Using the unnamed code at the HSE03 level, I search 10 crystals that contain cadmium for a band gap of 0.67 eV, with a tolerance of 0.10 eV, calculating one candidate at a time. All structures were relaxed with PBEsol prior to the calculations reported here.

Each candidate's mean atomic mass is known in advance, as listed in the following table.

```
candidate   structure  mean atomic mass (u)
Cd4SiGeO8         I-4                  48.5
Cd3BN3         P4/mmm                  55.7
Mn3CdGe2       P6/mmm                  70.4
ZnCdO2          P-4m2                  52.4
ZnCdHg4Te6         Cm                 145.5
Mg2Zn3CdO6       P3m1                  37.8
CdO         rock salt                  64.2
ZnCdO2         Pmn2_1                  52.4
MgCd7O8          P3m1                  58.7
CdSO4          Pmn2_1                  34.7
```

Earlier results for crystals that contain cadmium show that those with a higher mean atomic mass mostly have a smaller band gap. I use this trend to guide the choice of the next candidate. Cd4SiGeO8 is calculated first and gives 2.76 eV. The result exceeds the target. I therefore choose Mn3CdGe2, whose mean atomic mass is higher at 70.4 u, and obtain 0.00 eV. Drawing a straight line through the two most recent results, I place the target at a mean atomic mass of about 65.1 u. Among those left, CdO (64.2 u) lies nearest and gives 0.70 eV. I therefore take this crystal as the one I was looking for, since its result meets the target within the tolerance. In total I made three runs.